**Which of the crystals that contain oxygen has the wanted maximum atomic spin moment**

The search covers 9 crystals that contain oxygen, looking for a maximum atomic spin moment of 0.687 μB give or take 0.100 μB. Each candidate is calculated in turn, with optB88-vdW in SIESTA. Geometries come from an earlier relaxation with PBEsol.

Each candidate has a known density of states near the Fermi level from earlier calculations. They are as follows.

\begin{tabular}{lrr}
\hline
candidate & structure & DOS within 0.2 eV of the Fermi level (states/eV per atom) \\
\hline
NbRuO4 & Cmmm & 0.66 \\
MnNiPd2O4 & P2/m & 0.46 \\
La2MnSiO6 & P4/mmm & 0.22 \\
CrNiPd2O4 & P2/m & 0.56 \\
SrLaFe2O6 & P4/mmm & 0.31 \\
TiTaO4 & Cmmm & 0.52 \\
NaLaRu2O6 & P4/mmm & 0.69 \\
TiRuO4 & Cmmm & 0.59 \\
CoNiPd2O4 & P2/m & 0.53 \\
\hline
\end{tabular}

Earlier results suggest a rule for crystals that contain oxygen. Those with a higher density of states near the Fermi level mostly show a smaller maximum atomic spin moment, and the next candidate is picked accordingly. First candidate: NaLaRu2O6. It gives 0.238 μB. The result falls short. Choosing a lower density of states near the Fermi level leads to TiRuO4 (0.59 states/eV per atom), which gives 0.650 μB. Having found the crystal that meets the target, the search stops after two runs.